There are 10 crystals with the Heusler structure that contain iron to choose from. The aim is a transverse speed of sound of 1.95 km/s, within 0.08 km/s. Candidates are calculated one after the other with PBEsol in the unnamed code.

Earlier calculations give the mean nearest-neighbour distance for every candidate. The following table lists them.

| candidate | mean nearest-neighbour distance (Å) |
|---|---|
| V2CrFe | 2.466 |
| AlFeCo2 | 2.436 |
| GaFeCo2 | 2.441 |
| V2FeW | 2.551 |
| V2FeMo | 2.540 |
| TmInFe2 | 2.765 |
| TaAlFe2 | 2.531 |
| FeCo2Ge | 2.446 |
| FeRu2Sn | 2.662 |
| FeCo2Pb | 2.603 |

We draw on earlier results for crystals with the Heusler structure that contain iron. In these, a larger mean nearest-neighbour distance usually comes with a lower transverse speed of sound. The search is guided accordingly.

1. A first calculation, for AlFeCo2, gives a transverse speed of sound of 3.83 km/s.
2. Too high. We move to a larger mean nearest-neighbour distance and select FeRu2Sn, with 2.662 Å. There the value is 2.99 km/s.
3. The result lies above the target. We therefore turn to a crystal with a larger mean nearest-neighbour distance: TmInFe2, at 2.765 Å. Its value is 1.91 km/s.

The calculation for TmInFe2 gives 1.91 km/s, which meets the target of 1.95 km/s. This required three runs.